### Locating the share of S replaced by Se at which CaS (rock salt) attains a prescribed effective hole mass

The question here is at which share of S replaced by Se the effective hole mass of CaS (rock salt) reaches 0.449 mₑ, within 0.006 mₑ, and calculations with PBEsol in VASP are used to answer it. The search is confined to the settings 0, 25, 50, 75 and 100 %, since these are the only ones at which a run can be made.

The first run, at 25 %, gives 0.438 mₑ.

The value so far lies below the target, but one run alone does not reveal the direction in which to move, so a second is made at 50 %, giving 0.414 mₑ.

Going the other way, since the last step led away from the target, we try 0 % and obtain 0.469 mₑ.

The search ends without a setting that meets the tolerance. The neighbouring settings 0 % and 25 % give results on either side of 0.449 mₑ, but neither lies close enough to it. The nearer of the two is 25 %, with 0.438 mₑ, and a straight line between the two results reaches 0.449 mₑ at about 16 %.